Finding the biaxial strain in the (0001) plane that gives CoCuSi4 (R-3m) the mean nearest-neighbour distance I want

To find the biaxial strain in the (0001) plane at which CoCuSi4 (R-3m) has a mean nearest-neighbour distance of 2.332 Å (within 0.001 Å), I ran a series of PBEsol calculations with GPAW. We can run the calculation at 0, +1.5, +3 and +4.5 % and at no other setting.

At +1.5 %, the first result is 2.321 Å. At this point the result is too low. We know that stretching a crystal usually moves its atoms apart, so the search moves to +3 %, and that run gives 2.332 Å. The run at +3 % gives 2.332 Å, which satisfies the target, and the search ends after two runs.